# Finding the share of Co replaced by Ni that gives Fe3Co5 (Amm2) a set bulk modulus

We calculate the bulk modulus of Fe3Co5 (Amm2) with PET-OMat-S in UPET at several values of the share of Co replaced by Ni until it equals 92.3 GPa within 9.0 GPa. The available settings are 20, 60, 80 and 100 %, and no others.

First, at 80 %, the result is 161.3 GPa.
The value exceeds the target. A second run at 60 %, to find the direction, gives 89.2 GPa.
This matches 92.3 GPa within the tolerance. The search ends after two runs.
An interpolation between the runs gives about 60.9 % for exactly 92.3 GPa.